**Finding the strain along [0001] under uniaxial stress that gives HfTiS4 (P-3m1) a set volume per atom**

Task: find the strain along [0001] under uniaxial stress at which the volume per atom of HfTiS4 (P-3m1) reaches 21.05 Å³ within 0.03 Å³, using optB88-vdW calculations in CP2K 2026.2. Only the settings -1.2, 0, +1.2 and +2.4 % are available for runs.

Start at 0 %, which gives 20.84 Å³. Stretching a crystal usually gives it more volume. With the value too low, the search moves to +1.2 %, which gives 21.05 Å³. This lies within the tolerance. Done after two runs.